### Zn2GaAgO4 (P2/m): finding the pressure that gives a chosen band gap

The task is to find the pressure that gives Zn2GaAgO4 (P2/m) a band gap of 2.13 eV, to within 0.01 eV. The band gap is calculated with HSE06@PBE in GPAW. The calculations start from structures relaxed with another method, PBEsol. Calculations can be run only at the settings 0, 2, 4 and 6 GPa.

Starting at 2 GPa, we obtain 1.98 eV.

This is too low. One run does not show which way to go, so a second run follows at 4 GPa. It gives 2.06 eV.

The last two runs define a straight line. It meets the target at roughly 5.7 GPa, so the next run is at 6 GPa. The value is 2.13 eV.

With 2.13 eV, the run at 6 GPa satisfies the target of 2.13 eV.